## Finding the biaxial strain in the (100) plane that gives Zr4HfTiN6 (Cm) a chosen volume per atom

This section searches for the biaxial strain in the (100) plane that brings the volume per atom of Zr4HfTiN6 (Cm) to 11.34 Å³, to within 0.03 Å³, using MACE-MPA-0 calculations in MACE. Runs are possible at -3.6, -2.4, -1.2 and 0 %, and not at any setting in between.

At 0 %, the first run yields 11.69 Å³. It is known that stretching a crystal usually gives it more volume. As the value obtained so far is too high, the search moves to −1.2 %, and the result there is 11.52 Å³.

A linear estimate from the last two results places the target near −2.5 %, so the next run is at −2.4 %, the closest setting. It gives 11.35 Å³. The result lies within the tolerance, and the search stops here.